# The minimum direct gap of crystals of three elements and the selection of a candidate

Among 12 crystals of three elements, one was sought whose minimum direct gap came to 3.88 eV, to within 0.20 eV. The candidates were calculated one by one with HSE03, using VASP. The crystal structures had been relaxed beforehand with PBEsol. The mean atomic mass of each candidate was already known and is listed in the following table.

```
candidate,mean atomic mass (u)
Ga2AsP (R3m),61.3
BaSnO3 (cubic perovskite),60.8
Ga4Sb3P (P-4m2),84.4
Al2In3P5 (I-4m2),55.3
Pb3SeS2 (P-3m1),127.4
MgGeN2 (Pna2_1),31.2
PbTiO3 (P4mm),60.6
NaHO (R3m),13.3
Pb5Te4S (I4/mmm),157.8
HfTiO4 (P2_1/m),48.4
WMoSi4 (P2),65.4
ScInN2 (P4/mmm),46.9
```

The selection was guided by earlier results for crystals of three elements, in which the minimum direct gap was mostly smaller where the mean atomic mass was higher. Starting with Ga2AsP, the calculation gave 1.72 eV. Too low a value led to NaHO, whose mean atomic mass of 13.3 u was lower. The calculation gave 5.02 eV. A linear estimate from the last two results placed the target near a mean atomic mass of 29.9 u. The closest remaining candidate was MgGeN2, with 31.2 u, which gave 3.88 eV. The crystal examined last was accordingly the one being looked for.